Protocol: selecting one of the crystals that contain tellurium by its mean nearest-neighbour distance

The question is which of 15 crystals that contain tellurium has a mean nearest-neighbour distance of 2.6383 Å, within 0.0100 Å. I calculate the mean nearest-neighbour distance for one candidate at a time with Stillinger-Weber in LAMMPS. The table lists the known mean atomic mass of each candidate.

| candidate | structure | mean atomic mass (u) |
|---|---|---|
| ZnCd3Hg4Te8 | Cm | 139.1 |
| Zn2TeSe | I-42d | 84.3 |
| Cd4TeS3 | P-4m2 | 84.2 |
| Zn4TeSe2S | Cm | 72.4 |
| Zn4CdTe4Se | R3m | 96.3 |
| Zn4TeSeS2 | R3m | 66.5 |
| Zn4Te3S | P-43m | 84.5 |
| Zn5TeSe4 | I-4m2 | 77.0 |
| Cd8TeSe4S3 | R3m | 89.9 |
| Zn3Te2S | C222 | 80.6 |
| ZnCd4Te3Se2 | R3m | 105.6 |
| ZnCd2TeSeS | Pmn2_1 | 88.1 |
| CdHgTeSe | Pm | 129.9 |
| CdHg3Te3S | R3m | 141.1 |
| CdHg2Te3 | Imm2 | 149.4 |

I guide the choice by a trend seen in earlier results for crystals that contain tellurium: those with a higher mean atomic mass mostly have a larger mean nearest-neighbour distance.

1. For the first candidate, Zn2TeSe, the result is 2.5160 Å.
2. With the result below the target, I go to a higher mean atomic mass and calculate ZnCd4Te3Se2 (105.6 u). It gives 2.6418 Å.

This crystal is the one I was looking for, so the search ends here.